Target: a lattice parameter a of 3.090 Å for HfVWC3 (P-3m1), to within 0.002 Å, by varying the pressure. Calculations were done with MACE-MPA-0 in MACE 0.3.16. Only 0, 5, 10 and 15 GPa can be used as settings for the runs.

A first calculation at 0 GPa yields 3.104 Å.

The value so far is too high. Since pressure usually shortens the lattice parameters, the next run uses 5 GPa, which gives 3.090 Å. This is close enough to 3.090 Å, and the search ends after two runs.